This section looks for the biaxial strain in its plane at which AlAuSe2 (single layer) has a maximum zone-centre phonon frequency without LO shift of 375.27 cm⁻¹. A deviation of 0.90 cm⁻¹ is allowed. The calculations use PBE in GPAW. The calculations can only be done at 0, +0.75, +1.5 and +3 %.

The first calculation is at 0 %. The result is 394.19 cm⁻¹. A value above the target at the end of the range leaves only one direction open. The run with +0.75 % comes next and gives 389.47 cm⁻¹. Following a straight line through the last two points, the target lies near +3.01 %. The next run is therefore at +3 %. It gives 375.50 cm⁻¹. The target of 375.27 cm⁻¹ is met within the tolerance. The search took three runs.